The question is which of 15 crystals of three elements has a bulk modulus of 175.3 GPa, within 7.0 GPa. The bulk modulus is calculated for one candidate at a time with GFN1-xTB in tblite 0.8.0. Earlier calculations provide the mean nearest-neighbour distance for every candidate. These values are given in the following table.

```json
[
  {"candidate": "TaSi3Ge4 (P-4m2)", "mean nearest-neighbour distance (Å)": 2.4310},
  {"candidate": "In5As2P3 (R3m)", "mean nearest-neighbour distance (Å)": 2.5921},
  {"candidate": "IrRu3O8 (C2/m)", "mean nearest-neighbour distance (Å)": 1.9049},
  {"candidate": "Ti3CN2 (C2/c)", "mean nearest-neighbour distance (Å)": 2.0948},
  {"candidate": "GaAlP2 (P3m1)", "mean nearest-neighbour distance (Å)": 2.4109},
  {"candidate": "SiGe8Sn (Cm)", "mean nearest-neighbour distance (Å)": 2.4901},
  {"candidate": "Al7As3P4 (Cm)", "mean nearest-neighbour distance (Å)": 2.3866},
  {"candidate": "Al5AsP4 (I-4m2)", "mean nearest-neighbour distance (Å)": 2.3985},
  {"candidate": "Ga4SbAs3 (Amm2)", "mean nearest-neighbour distance (Å)": 2.5157},
  {"candidate": "SiGeC14 (Imm2)", "mean nearest-neighbour distance (Å)": 1.5974},
  {"candidate": "Si3Ge5Sn2 (C2)", "mean nearest-neighbour distance (Å)": 2.4779},
  {"candidate": "In3AsP2 (C222)", "mean nearest-neighbour distance (Å)": 2.5901},
  {"candidate": "Al4AsP3 (Pmm2)", "mean nearest-neighbour distance (Å)": 2.3910},
  {"candidate": "ZnPb3Se4 (R-3m)", "mean nearest-neighbour distance (Å)": 2.9043},
  {"candidate": "B4AsP3 (Amm2)", "mean nearest-neighbour distance (Å)": 1.9878}
]
```

For crystals of three elements, the bulk modulus is mostly lower where the mean nearest-neighbour distance is larger, according to earlier results. This relation informs the selection.

Beginning with Al7As3P4, the calculation yields a bulk modulus of 69.1 GPa. To bring the result up, a candidate with a smaller mean nearest-neighbour distance is needed. The next calculation is for B4AsP3, with a mean nearest-neighbour distance of 1.9878 Å, and gives 159.8 GPa. A linear estimate through the last two points indicates a mean nearest-neighbour distance of about 1.9196 Å for the target. The remaining candidate nearest to this is IrRu3O8, at 1.9049 Å, which gives 171.8 GPa. The target is met by IrRu3O8, with 171.8 GPa, after three runs.